Among 10 crystals that contain selenium, we search for one whose effective electron mass equals 0.61 mₑ to within 0.02 mₑ. Each candidate is calculated in turn with GFN1-xTB in tblite.

Earlier calculations give the minimum direct gap of each candidate, as listed in the following table.

\begin{tabular}{lr}
\hline
candidate & minimum direct gap (eV) \\
\hline
W2Se3S (P3m1) & 1.667 \\
W2Mo2Se3S5 (Cm) & 1.517 \\
WMoSe4 (P-3m1) & 1.228 \\
W4Se7S (P3m1) & 1.383 \\
W4SeS7 (P3m1) & 1.494 \\
W2Mo2SeS7 (P3m1) & 1.273 \\
W3MoSe4S4 (Pm) & 1.555 \\
W2Mo2Se5S3 (Pm) & 1.483 \\
WMo3Se8 (Imm2) & 1.236 \\
WSe2 (P6\_3/mmc) & 1.971 \\
\hline
\end{tabular}

Within crystals that contain selenium, earlier results link a larger minimum direct gap to a smaller effective electron mass in most cases, which offers a guide for the search.

Starting with WMo3Se8, we obtain an effective electron mass of 1.07 mₑ.

This is too high, so a crystal with a larger minimum direct gap is chosen next: W2Se3S, with a minimum direct gap of 1.667 eV. It gives 0.61 mₑ.

That crystal meets the target within the tolerance, so the search concludes here, having taken two runs.